The search covers 13 crystals that contain chlorine and looks for a band gap of 6.1 eV ± 0.2 eV. Each candidate gets its own GLLB-SC calculation in GPAW. A prior relaxation with LDA supplies the structures used here. The following list shows the mean atomic mass, known for all candidates.

```
candidate        structure  mean atomic mass (u)
K2ICl                 R-3m                    60
RbNaPb2Cl6          P4/mmm                    74
K2BrCl                R-3m                    48
Cs2GeCl6             Fm-3m                    61
PbClF         half-Heusler                    87
Rb2TeCl6             Fm-3m                    57
Tl2TeCl6             Fm-3m                    83
Rb4Ca3CdCl12         Im-3m                    50
Na3ClO               Pm-3m                    24
Cs2Pb2Br3Cl3            Cm                   103
Cs2TeCl6             Fm-3m                    67
K2TeCl6              Fm-3m                    46
CaClF         half-Heusler                    32
```

Earlier results on crystals that contain chlorine guide the selection. Where the mean atomic mass is higher, the band gap is mostly smaller.

The search begins with K2TeCl6, whose band gap is 3.5 eV. The result stays under the target. The next candidate, Na3ClO, has a lower mean atomic mass (24 u) and gives 6.2 eV. This crystal meets the target of 6.1 eV. The search ends after two runs.